### HfNb5CN5 (P3m1): adjusting pressure to reach a given density

I ask at which pressure the density of HfNb5CN5 (P3m1) reaches 9.56 g/cm³, within 0.02 g/cm³, and answer it with PBEsol calculations in VASP. Only the settings 0, 4, 8 and 12 GPa are open to calculation.

I start at 12 GPa and obtain 9.68 g/cm³.

With the value too high at this point, I use the fact that pressure raises the density. Accordingly I run 8 GPa next, which gives 9.57 g/cm³. The result falls inside the tolerance, and I stop the search at this point.